### Finding the biaxial strain in the (001) plane that gives NaLaZr2O6 (I-42m) a chosen strain normal to the plane

For NaLaZr2O6 (I-42m), the strain normal to the plane is to be brought to −1.259 % within 0.200 % by choosing the biaxial strain in the (001) plane. Runs use PBE in VASP. The choice is restricted to -3, -1.5, +1.5 and +3 %.

First run at +3 %: the result is −1.624 %. The value so far is too low. Since a crystal that is stretched in a plane usually gets thinner across it, the next setting is +1.5 %, on the side this points to. It gives −0.860 %. The search ends without a match. +1.5 % and +3 % are neighbours among the available settings, and their results bracket −1.259 %, yet both fall outside the tolerance. The closer one is +3 %, with −1.624 %. Linear interpolation puts the target at about +2.3 %.